At which biaxial strain in the (100) plane does the strain normal to the plane of Ni3Ru7 (Amm2) reach 0.9 %, within 0.1 %? PET-OMat-S calculations in UPET answer this. Calculations are available only at the following settings: -1.6, -0.8, +0.8 and +1.6 %.

The run at +0.8 % comes first and gives -0.5 %. The value so far is too low. Since a crystal that is stretched in a plane usually gets thinner across it, the next run uses -0.8 %, which gives 0.5 %. A linear estimate from the last two runs points to about -1.44 %. The closest setting available is -1.6 %, which gives 0.9 %. The result meets the target of 0.9 % within the tolerance, so no further run is needed. The search took three runs.